The biaxial strain in the (001) plane at which the effective electron mass of Hf3Ti3N4O6 (Cm) equals 1.059 mₑ within 0.020 mₑ is sought. Calculations are carried out with r2SCAN in VASP. Calculations can be performed only at -1.2, 0, +1.2 and +2.4 %.

The initial setting is 0 %, for which the calculation gives 1.137 mₑ. The result is too high, and one run does not show which way the setting should be changed. A second run is therefore made at -1.2 %, giving 1.047 mₑ. The search therefore ends, the target of 1.059 mₑ having been reached within the tolerance after two runs. The setting at which exactly 1.059 mₑ would be reached is estimated at about -1.04 % by interpolating between the runs.